Using PET-OMat-S in UPET 0.3.1, we searched among 8 crystals that contain tin for one whose longitudinal speed of sound is 4.011 km/s, allowing a deviation of 0.200 km/s, and calculated the candidates one by one.

For each of the candidates, the mean nearest-neighbour distance is available from previous calculations, as shown below.

| candidate | structure | mean nearest-neighbour distance (Å) |
|---|---|---|
| Si5GeSnC3 | Cm | 2.0085 |
| CaLaSn5Pb | Pmm2 | 3.3570 |
| Mg3Si2Ge2SnN8 | P1 | 1.8808 |
| Si7Sn | Amm2 | 2.3925 |
| In2CuAuSn6 | C2 | 2.8095 |
| Si2Ge3Sn | Cm | 2.4482 |
| Si3GeSn2 | Imm2 | 2.5241 |
| CoAgPdSn | Pm | 2.6688 |

For crystals that contain tin, previous results indicate that the longitudinal speed of sound tends to be lower where the mean nearest-neighbour distance is larger, and the choice of the next candidate followed this trend.

For Si3GeSn2, the first candidate, the longitudinal speed of sound turned out to be 4.758 km/s. That was higher than wanted, so the search continued with In2CuAuSn6, which has a larger mean nearest-neighbour distance at 2.8095 Å. Its result was 2.877 km/s. From a linear estimate based on the last two results we expected the target near a mean nearest-neighbour distance of 2.6374 Å, so we took CoAgPdSn, the closest remaining candidate at 2.6688 Å, and obtained 3.743 km/s. After three runs, the search closes without finding the crystal it was looking for. The rule behind the search, applied to the results so far, calls for a mean nearest-neighbour distance between 2.5241 Å and 2.6688 Å, but no candidate that remains untried lies within those bounds. Of the crystals computed, CoAgPdSn came closest, with 3.743 km/s.